The goal was to identify which of 12 crystals that contain gallium has an elastic constant C13 of 16.63 GPa to within 3.00 GPa. For this purpose, the elastic constant C13 was calculated with PET-OMat-S in UPET, one candidate after another. Values of the formation energy for all candidates are available from earlier calculations and are listed below.

| candidate | structure | formation energy (eV/atom) |
|---|---|---|
| GaInAs2 | P3m1 | -0.2521 |
| Ga2B3SbN6 | P3m1 | -0.1691 |
| AlGa5SbAs5 | P3m1 | -0.3018 |
| Ti2GaMo | P4/mmm | -0.3851 |
| AlGa2B3N6 | P3m1 | -0.6411 |
| AlGaIrRu | P4mm | -0.6044 |
| Zr6GaSn | P-6m2 | -0.3242 |
| NaLiGaH2 | I4mm | -0.1594 |
| GaAlN2 | P3m1 | -0.9853 |
| Ga2In3As2P3 | R3m | -0.2624 |
| AlGaAuP3 | P3m1 | -0.2422 |
| Al2Ga3In3P8 | P3m1 | -0.3669 |

For crystals that contain gallium, a higher formation energy has mostly been found alongside a lower elastic constant C13 in earlier results, which informed the order in which candidates were examined. For the first candidate, AlGaAuP3, we obtain an elastic constant C13 of 52.15 GPa. The value exceeds the target, and we therefore selected NaLiGaH2, whose formation energy of -0.1594 eV/atom is higher. Its calculation gives 17.91 GPa. This candidate is accordingly the crystal in question, which brought the search to an end.